Task: find the biaxial strain in the (001) plane at which the band gap of ZrSiO4 (I4_1/a) reaches 6.226 eV, within 0.007 eV. Calculations with HSE06@PBE in GPAW. Relaxation was done separately, with PBE. Runs are available only at -1, -0.5, 0, +0.5 and +1 %.

Run 1, at 0 %: 6.303 eV. To see which way to go from a value that is too high, run at -1 %. It gives 6.372 eV. From a linear fit to the last two runs, target near +1.12 %. Closest setting +1 % gives 6.222 eV. That meets the tolerance. No further runs needed.